**Tuning the volume per atom of TiO2 (I4_1/amd) by varying the share of Ti replaced by Sn**

The task is to find the share of Ti replaced by Sn at which TiO2 (I4_1/amd) has a volume per atom of 12.25 Å³, within 0.10 Å³. The calculations are carried out with SCAN+rVV10 in VASP. Calculations can only be run at the following settings: 0, 25, 50, 75 and 100 %.

We start at 50 %, which gives 12.57 Å³. The result is above the target. To find which way to go, we make a second run at 75 %, which gives 13.06 Å³. From a straight line through the two most recent points, the target lies near 34 %. At 25 %, the nearest available setting, the result is 11.99 Å³. Although 12.25 Å³ falls between the results for 25 % and 50 %, neither is close enough, and there is no setting between them to try. We therefore report 25 %, at 11.99 Å³, as the closest. Interpolating linearly between the two suggests the target would be reached at about 36 %.